I go through 13 crystals of space group P-43m one by one, calculating the volume per atom with WC in SIESTA 5.4.2, until one is within 0.6 Å³ of 23.6 Å³. For all candidates the mean atomic mass is known beforehand, as listed here:

| candidate | mean atomic mass (u) |
|---|---|
| GaIn3As4 | 89 |
| Hg4SeS3 | 122 |
| In4SbAs3 | 101 |
| ZnCd3S4 | 66 |
| GaIn3P4 | 67 |
| Cu3AgI4 | 101 |
| GaAl3As4 | 56 |
| Cd3PbTe4 | 132 |
| GaIn3Bi4 | 156 |
| ZnCd3O4 | 58 |
| VCu3Se4 | 70 |
| AlIn3Sb4 | 107 |
| GaIn3Sb4 | 113 |

Earlier results for crystals of space group P-43m show that those with a higher mean atomic mass mostly have a larger volume per atom. I use this to choose the next candidate.

First candidate: GaIn3Sb4. Its volume per atom comes out as 33.7 Å³.

Too high. I switch to a lower mean atomic mass, choosing GaIn3P4 at 67 u: 24.5 Å³.

Drawing a straight line through the last two points, I expect the target near a mean atomic mass of 63 u. I take ZnCd3S4 (66 u) and get 23.5 Å³.

This crystal meets the target of 23.6 Å³, and the search is over.